### Selecting from crystals of space group Pm that contain phosphorus by formation energy

Using PBEsol in VASP, candidates from 13 crystals of space group Pm that contain phosphorus are calculated one after another until one has a formation energy of -0.330 eV/atom, within 0.020 eV/atom. The table lists the volume per atom of every candidate, taken from earlier calculations.

```
candidate     volume per atom (Å³)
MnFe3Co4P4                  10.553
Ga4SbAsP2                   22.650
Ga4In4SbAs6P                25.842
GaIn5Sb3As2P                29.860
AlGa2InAs2P2                22.722
Na2AsPH8O10                  9.924
Ga6Sb2AsP3                  23.164
Ta2NbAs2P                   17.587
In6Sb2AsP3                  28.721
Fe2Sb2PS                    16.032
AlGaIn6P8                   24.060
FeRuSiP                     12.172
Al6Sb2AsP3                  23.544
```

Earlier results for crystals of space group Pm that contain phosphorus show that those with a larger volume per atom mostly have a higher formation energy. This guides the choice here. Calculated first, Ga4In4SbAs6P has a formation energy of -0.192 eV/atom. Too high. Next comes Al6Sb2AsP3, with a smaller volume per atom of 23.544 Å³, giving -0.342 eV/atom. The match to -0.330 eV/atom identifies this crystal as the one sought. Two runs were made in all.